Calculations with r2SCAN in GPAW are used to identify, among 9 crystals that contain aluminium, a crystal with an effective electron mass of 0.254 mₑ, within 0.010 mₑ. Candidates are taken one at a time.

Values of band gap from earlier calculations are available for all candidates and are given below.

```
candidate	band gap (eV)
Al5GaN6 (P31m)	4.40
AlIn2As2P (Imm2)	1.05
Al2Ga5InAs8 (Cm)	1.13
CsAlS2 (C2/c)	4.10
AlGa2As2P (P3m1)	1.56
AlInP2 (P3m1)	1.79
AlGaIn2Sb4 (I-42m)	0.55
Mg3Zn3Al4N8 (C2)	2.44
AlCdS2Cl (P2/m)	1.80
```

For crystals that contain aluminium, a larger band gap has in earlier results usually been accompanied by a larger effective electron mass. The next candidate was selected accordingly.

Starting with AlIn2As2P, the calculated value is 0.080 mₑ. Since the result is too low, Mg3Zn3Al4N8 is chosen next for its larger band gap of 2.44 eV. Its calculated value is 0.247 mₑ. This crystal is therefore the one sought.